# How the strain along [1-100] under uniaxial stress sets the density of MoN (P6_3/mmc)

The question is simple: for which strain along [1-100] under uniaxial stress does the density of MoN (P6_3/mmc) come to 9.10 g/cm³, within a margin of 0.01 g/cm³? Calculations with r2SCAN in the unnamed plane-wave code supply the answer. The choice is limited, as the calculations can be carried out only at 0, +0.8, +1.6 and +2.4 %.

The opening run is made at 0 % and returns 9.14 g/cm³. Because stretching a crystal usually lowers its density, a value that is too high points towards +0.8 %. Running that setting yields 9.10 g/cm³. Close enough to the target of 9.10 g/cm³, that result ends the search.